Which biaxial strain in the (010) plane gives Li4Cu3Au3Ge2 (Cm) a density of 8.11 g/cm³, within 0.03 g/cm³? Runs with PET-MAD-S 1.6 in UPET settle it. Runs are possible only at the following settings: 0, +1.2, +2.4 and +3.6 %.

At +2.4 % the result is 7.93 g/cm³.

0 % comes next, because stretching a crystal usually lowers its density and the value so far is too low. It gives 8.19 g/cm³.

By a straight line through the last two points, the target lies at about +0.7 %. +1.2 % is the nearest setting and gives 8.06 g/cm³.

No setting meets the target. 0 % and +1.2 % are neighbours, and the target lies between their results, but neither is within the tolerance. The closest is +1.2 %, with 8.06 g/cm³. A straight line between the two results reaches 8.11 g/cm³ at about +0.7 %.